Finding the shear strain between [11-20] and [1-100] that gives Al2GaB3N6 (P3m1) the wanted mean nearest-neighbour distance

Task: find the shear strain between [11-20] and [1-100] at which the mean nearest-neighbour distance of Al2GaB3N6 (P3m1) reaches 1.6471 Å, within 0.0010 Å. We answer this with r2SCAN calculations in the unnamed code. The available settings are 0, +1.5, +3 and +4.5 %. No other values can be used.

Run 1 is at +3 %. We get 1.6492 Å. The value is too high. We do not yet know the direction. A second run at +4.5 % gives 1.6444 Å. The closest result is 1.6492 Å, from +3 %. It is still outside the tolerance. The target 1.6471 Å lies between the results for the neighbours +3 % and +4.5 %. A straight line between these results crosses the target at about +3.7 %.